**Search of crystals of four elements for a wanted band gap**

To find a crystal among 11 crystals of four elements with a band gap of 2.387 eV (within 0.100 eV), I calculated candidates one at a time using MS2 in GPAW. Before these runs, all structures were relaxed with PBEsol. For all candidates, the mean atomic mass is known beforehand:

| candidate | structure | mean atomic mass (u) |
|---|---|---|
| CoNiSi2Ge2 | R-3m | 53.18 |
| ZrVSiGe | Pmm2 | 60.72 |
| MgZnAl4O8 | F-43m | 23.26 |
| Ta2SbAsO8 | P1 | 57.21 |
| ZnCdMo2O8 | P2 | 41.47 |
| LaLuMgO4 | I4mm | 57.45 |
| MgZn2CdS4 | P3m1 | 49.46 |
| ZrSi3Ge5Pb | P1 | 74.58 |
| NaLiGa2Te4 | I-4 | 84.97 |
| HfTiSn2O8 | P-1 | 49.31 |
| ZrTaWC3 | P3m1 | 82.01 |

Among crystals of four elements, a higher mean atomic mass mostly goes with a smaller band gap, at least in earlier results. That is a useful guide here.

For CoNiSi2Ge2, the first candidate, the calculation gives 0.000 eV.

Too low. Moving to a lower mean atomic mass, the next candidate is MgZnAl4O8 at 23.26 u, giving 4.732 eV.

Drawing a straight line through the last two points, the target sits near a mean atomic mass of 38.09 u. The closest remaining candidate is ZnCdMo2O8 at 41.47 u, which gives 2.417 eV.

This crystal matches 2.387 eV within tolerance, which ends the search.